# Selecting among crystals that contain tungsten by density of states near the Fermi level

Using HISS in the unnamed code, we calculate the density of states near the Fermi level of 16 crystals that contain tungsten one by one until we find a value within 0.02 states/eV per atom of 0.30 states/eV per atom. The structures used here were first relaxed with r2SCAN. The tabulated values were then calculated on those fixed structures.

For each candidate the mean atomic mass is known in advance. The values are as follows.

```
candidate  structure  mean atomic mass (u)
Rh2W            Cmcm                   130
AlCuW           Imma                    91
WMo2          P4/mmm                   125
NbWSi2C4        P3m1                    48
RhIrWMo         Pmmm                   144
HfWSi           Ima2                   130
WSiGe           F222                    95
V3W5           Im-3m                   134
AlIrWMo         Pmmm                   125
WMoSi2Ge2       Cmmm                    80
Ta3W2         I4/mmm                   182
Ti2VWSi4        Pmm2                    55
W2MoSi6         Fmmm                    70
Ti2NbWSi4       Pmm2                    61
Ta3WMo2       P4/mmm                   153
TaWSi2Ge2       Cmmm                    94
```

We rely on a trend seen earlier for crystals that contain tungsten: where the mean atomic mass is higher, the density of states near the Fermi level is mostly higher as well. This helps decide which candidate comes next. Starting with RhIrWMo, we obtain 0.33 states/eV per atom. That is above the target, so the next candidate should have a lower mean atomic mass: V3W5, whose mean atomic mass is 134 u. It gives 0.57 states/eV per atom. With V3W5, the value moved further from the target, which the rule of thumb did not predict. Mean atomic mass alone is not enough, so we keep searching. Since the value is too high, the next choice is WMoSi2Ge2, whose mean atomic mass of 80 u is lower. It yields 0.05 states/eV per atom. A straight line through the last two results suggests a mean atomic mass near 106 u. WSiGe, at 95 u, is the nearest remaining candidate and yields 0.29 states/eV per atom. This crystal meets the target of 0.30 states/eV per atom within the tolerance, so it is the one we were looking for, found after four runs.